**Determination of the biaxial strain in the (10-10) plane that yields a target Fermi velocity in MoN (NiAs type)**

The aim is to identify the biaxial strain in the (10-10) plane for which MoN (NiAs type) exhibits a Fermi velocity of 7.13 ×10⁵ m/s within 0.01 ×10⁵ m/s. The calculations employ PBEsol as implemented in Quantum ESPRESSO. The set of settings at which runs were possible comprises -2.4, -1.6, -0.8 and 0 % and no others.

An initial calculation at −2.4 % yields 7.17 ×10⁵ m/s.

A result that is too high at the outermost setting leaves only one direction open. The subsequent run therefore used −1.6 %, for which the value was 7.16 ×10⁵ m/s.

The result approached the target without attaining it, and the next setting, −0.8 %, lies further on. It returns 7.13 ×10⁵ m/s.

The result agrees with the target of 7.13 ×10⁵ m/s within the tolerance, which concludes the search.